Which of 11 crystals of four elements has a maximum zone-centre phonon frequency without LO shift of 657 cm⁻¹, within 20 cm⁻¹? The maximum zone-centre phonon frequency without LO shift is calculated with PBEsol in the unnamed code for one candidate at a time. Earlier calculations give the bulk modulus of each candidate, as listed below.

\begin{tabular}{lr}
\hline
candidate & bulk modulus (GPa) \\
\hline
TaWSi2Ge2 (P4/mmm) & 195 \\
HfTa3CN3 (Pm-3m) & 336 \\
TiNb2CN2 (P-6m2) & 298 \\
MgZr2IN3 (P4/mmm) & 113 \\
TiW2CN2 (Cm) & 372 \\
NaIn2TlC2 (P-6m2) & 51 \\
In3SbAsP (Imm2) & 54 \\
YScGaN3 (P3m1) & 195 \\
NbW2CN2 (P-6m2) & 386 \\
ZnCd3HgS5 (Cm) & 64 \\
ZrTiIrMo (F-43m) & 206 \\
\hline
\end{tabular}

Earlier results for crystals of four elements show that those with a higher bulk modulus mostly have a higher maximum zone-centre phonon frequency without LO shift. This relation guides the choice among the candidates. The first candidate is ZnCd3HgS5, whose maximum zone-centre phonon frequency without LO shift comes out as 306 cm⁻¹. Since the value is too low, TiNb2CN2 is chosen next for its higher bulk modulus of 298 GPa. It yields 672 cm⁻¹. This crystal meets the target, and the search ends after two runs.